Matching a refractive index specification within crystals that contain caesium

Question: which of 14 crystals that contain caesium has a refractive index of 1.825, within 0.020? The refractive index is calculated for one candidate at a time with PBEsol in VASP.

The table below lists the band gap of each candidate, taken from earlier calculations.

| candidate | band gap (eV) |
|---|---|
| CsRbS3 (Cmc2_1) | 1.37 |
| CsCdP3O6 (R3) | 3.15 |
| CsKSe (half-Heusler) | 1.83 |
| Cs3Sb2Br9 (P-3m1) | 1.74 |
| CsCSN (Pnma) | 4.20 |
| Cs2AgBiIBr5 (I4mm) | 0.95 |
| Cs4SnS4 (P-43m) | 2.32 |
| Cs2PtCl3F3 (Fmm2) | 1.98 |
| CsPH2O4 (P2_1) | 5.31 |
| Cs4I3Cl (Im-3m) | 3.93 |
| CsKMgSe2 (P-4m2) | 1.49 |
| Cs2PdF6 (Fm-3m) | 2.26 |
| Cs2TeBr5Cl (I4mm) | 1.97 |
| Cs3LiF4 (Pm-3m) | 4.27 |

Earlier results for crystals that contain caesium show that those with a larger band gap mostly have a lower refractive index. This guides the choice of candidates.

1. First up is CsPH2O4, at 1.565.
2. With the result too low, the search moves to Cs4I3Cl, whose band gap is 3.93 eV, a smaller value. It yields 1.828.

Result within tolerance: Cs4I3Cl, with 1.828. Runs made: two runs.